The aim was a density of 5.00 g/cm³ for Cd4SeS3 (R3m), within 0.01 g/cm³, by adjusting the biaxial strain in the (0001) plane. All runs were PET-OMat-S+D3(BJ) calculations in UPET 0.3.1. The calculations can only be run at -1, 0, +1 and +2 %.

The first run, at 0 %, gave 4.98 g/cm³. So far the value had come out too low. As stretching a crystal usually lowers its density, the sensible next step was -1 %, and that run gave 5.04 g/cm³. So the search ends without a match. The target, 5.00 g/cm³, falls between the results for the neighbouring settings -1 % and 0 %, and neither is within the tolerance. The closest result is 4.98 g/cm³, for 0 %. On a straight line between the two, the target would be met at about -0.3 %.